The aim is to find the biaxial strain in the (0001) plane that brings the mean nearest-neighbour distance of Nb3CN2 (P-3m1) to 2.173 Å, to within 0.002 Å. Calculations use PBEsol in VASP. Only the settings -2.4, -1.2, 0, +1.2 and +2.4 % are available for runs.

At 0 %, the first result is 2.190 Å. So far the result is too high. Given that stretching a crystal usually moves its atoms apart, -1.2 % is the natural next step, and it gives 2.182 Å. From a straight line through the two latest results, the target should lie near -2.5 %. The closest setting, -2.4 %, gives 2.174 Å. The target of 2.173 Å is thus met within the tolerance after three runs.

The runs described above are listed below in the order they were made.

| strain (%) | mean nearest-neighbour distance (Å) |
|---|---|
| 0 | 2.190 |
| -1.2 | 2.182 |
| -2.4 | 2.174 |